The aim is to find, among 10 crystals that contain sulfur, one whose mean nearest-neighbour distance equals 2.741 Å within 0.030 Å. Candidates are calculated one at a time with PET-MAD-S 1.6, using UPET. The candidates and their known mean atomic mass are as follows.

| candidate | mean atomic mass (u) |
|---|---|
| Pb4TeSe2S (P4mm) | 143.30 |
| FeS2 (Pa-3) | 39.99 |
| Mg3SeS2 (P-6m2) | 36.00 |
| Zn6Be4Te6SeS3 (Pm) | 68.45 |
| V2S5 (I4/mmm) | 37.45 |
| CuSbS2 (P3m1) | 62.36 |
| Zn7Te5SeS (Cm) | 86.19 |
| Hg3Pb3Se4S2 (P4mm) | 133.61 |
| SnPb4Te3SeS (Imm2) | 144.13 |
| AlCuS2 (I-42d) | 38.66 |

The choice of candidates follows a trend from earlier results for crystals that contain sulfur: a higher mean atomic mass mostly comes with a larger mean nearest-neighbour distance. The first candidate is AlCuS2, with a calculated mean nearest-neighbour distance of 2.276 Å. Being below the target, the result calls for a higher mean atomic mass. The next candidate, Zn7Te5SeS at 86.19 u, gives 2.521 Å. Drawing a straight line through the last two points gives a mean atomic mass of about 128.87 u for the target. Hg3Pb3Se4S2, with 133.61 u, is the nearest of those left and gives 2.793 Å. No untried candidate has a mean atomic mass in the interval from 86.19 u to 133.61 u, which is where the results and the search rule locate the wanted crystal. The search therefore stops here. The nearest result was that of Hg3Pb3Se4S2, 2.793 Å.